Question: at which biaxial strain in the (0001) plane does the density of Mg2Zn3O5 (R3m) reach 4.38 g/cm³, within 0.01 g/cm³? We answer this with PBE calculations in VASP. Runs are only possible at -2.4, -1.6, -0.8 and 0 %.

The first run, at -1.6 %, gives 4.47 g/cm³. The search stands at a value that is too high. It is known that stretching a crystal usually lowers its density. Following that, the next setting is -0.8 %. It gives 4.42 g/cm³. The last two runs suggest, by a straight line, a setting of about -0.16 %. The closest we can use is 0 %. It gives 4.38 g/cm³. The result falls within the tolerance. The search is done, with three runs in total.